For GeO2 (rutile), we search for the pressure that gives a minimum optical phonon frequency of 101.5 cm⁻¹, within 2.0 cm⁻¹. Each run uses PBEsol+D3(BJ) in GPAW. We can run the calculations only at 0, 3, 6, 9 and 12 GPa.

At 0 GPa, the first calculation yields 135.3 cm⁻¹.

We begin at the edge of the range and get a value that is too high. This leaves one direction open, so we continue with 6 GPa and obtain 120.3 cm⁻¹.

Fitting a straight line to the last two runs puts the target near 13.5 GPa. We take 12 GPa, the closest setting, which yields 102.8 cm⁻¹.

That is close enough to the target of 101.5 cm⁻¹, and the search ends.